**Volume per atom among crystals of the CsCl type**

Which of 12 crystals of the CsCl type has a volume per atom of 12.01 Å³, within 0.30 Å³? The volume per atom is calculated with optB86b-vdW in VASP 6.6.1, one candidate at a time.

For all candidates, the mean atomic mass is known in advance:

```
candidate  mean atomic mass (u)
ZnNi                       62.0
ReW                       185.0
NbRu                       97.0
AlRu                       64.0
AlNi                       42.8
HfZn                      121.9
AlRh                       64.9
FeNi                       57.3
YCu                        76.2
ScCu                       54.3
YRh                        95.9
FePd                       81.1
```

For crystals of the CsCl type, earlier results indicate that the volume per atom is mostly larger where the mean atomic mass is higher. The choice of candidates follows this.

For the first candidate, FeNi, the volume per atom comes out as 11.26 Å³. The value is too low, so we turn to AlRh, whose mean atomic mass is higher at 64.9 u. Its result is 13.34 Å³. This lies above the target. With its lower mean atomic mass of 62.0 u, ZnNi is calculated next and gives 11.80 Å³. The crystal matches the target value 12.01 Å³ within the tolerance, which ends the search.